Among 12 crystals of space group Cm, we look for one whose band gap lies within 0.10 eV of 0.70 eV. The calculations use SIESTA at the PBE level, one candidate at a time.

Below, the candidates are listed together with their mean atomic mass, which is known beforehand.

| candidate | mean atomic mass (u) |
|---|---|
| Mg3Sn2PbSe3S3 | 70.9 |
| Be3HgS4 | 44.5 |
| Si4Ge5C3 | 42.6 |
| MnSnSbAsO8 | 41.5 |
| TiTa2NbC4 | 68.8 |
| Mg6Al3GaO12 | 22.2 |
| AlGa4SbP4 | 55.2 |
| Mg3Zn3Al3GaO12 | 27.8 |
| Mg2SeS | 39.9 |
| Zn3HgSe2S2 | 77.3 |
| AlGa3SbAs3 | 72.8 |
| GaIn5As4P2 | 83.8 |

In earlier results for crystals of space group Cm, crystals whose mean atomic mass is higher mostly have a band gap that is smaller. This trend steers the search.

We begin with AlGa3SbAs3, which gives 0.00 eV.

Since the value is too low, AlGa4SbP4 is tried next because of its lower mean atomic mass of 55.2 u. Its result is 0.70 eV.

This is the crystal the search was looking for, so it ends here.